The density of WSnSeS3 (P3m1) depends on the biaxial strain in the (0001) plane. We look for the biaxial strain in the (0001) plane at which it equals 6.494 g/cm³, within 0.020 g/cm³. All runs use r2SCAN+D3(BJ) in GPAW. The calculations are limited to the settings -1, 0, +1 and +2 %.

A first calculation at +2 % yields 6.195 g/cm³. Physics helps here: stretching a crystal usually lowers its density. The current value is too low. So we move to 0 %. Its result is 6.392 g/cm³.

A linear estimate from the last two runs gives about -1.0 %. The nearest setting we can use is -1 %. There the value is 6.501 g/cm³. That is close enough to 6.494 g/cm³. No further run is needed.